At what biaxial strain in the (10-10) plane does the density of GaInFe2O6 (P-3m1) equal 5.524 g/cm³ to within 0.007 g/cm³? This is determined by MACE-MPA-0 calculations in MACE. Calculations are available only at the following settings: -1.5, -0.75, 0, +0.75 and +1.5 %.

The first run, at 0 %, gives 5.557 g/cm³. Present result: too high. Relevant relation: stretching a crystal usually lowers its density. Next setting: +1.5 %. Result at +1.5 %: 5.484 g/cm³. Assuming a straight line through the last two results, the target lies near +0.68 %. The run is made at the closest available setting, +0.75 %, and gives 5.521 g/cm³. The tolerance is met, and no further runs are needed. The search took three runs.